### Exercise: matching a formation energy within a set of crystals that contain magnesium

The task is to find, among 12 crystals that contain magnesium, a crystal whose formation energy is -0.8974 eV/atom within 0.0900 eV/atom. Each candidate is computed in turn with PBEsol in VASP. From earlier calculations we already have the mean nearest-neighbour distance for every candidate:

| candidate | mean nearest-neighbour distance (Å) |
|---|---|
| Mg5Cd2O7 (R-3m) | 2.1497 |
| SrMg2Pb (P4/mmm) | 3.2762 |
| Mg5ZnCdSe7 (Imm2) | 2.7012 |
| LaYMgO4 (Aem2) | 2.0873 |
| MgZn2Se3 (Imm2) | 2.4615 |
| Mg3Zn5Se8 (Pm) | 2.4656 |
| Mg5Se2S3 (R3m) | 2.4752 |
| Mg2SnO4 (spinel) | 2.0056 |
| MgCuSe2 (P-6m2) | 2.5107 |
| Mg2ZnSnO4 (I4mm) | 2.0726 |
| MgZn9Sn2O12 (P31m) | 1.9967 |
| RbNaMgF4 (P4/mmm) | 2.1824 |

Since earlier results for crystals that contain magnesium show that a larger mean nearest-neighbour distance mostly comes with a higher formation energy, the mean nearest-neighbour distance serves as a guide. The first candidate is Mg2ZnSnO4, whose formation energy comes out as -1.9219 eV/atom. As the value falls short of the target, the next candidate should have a larger mean nearest-neighbour distance. This is MgZn2Se3, at 2.4615 Å, which gives -0.8383 eV/atom. This is the crystal we were looking for, so the search ends.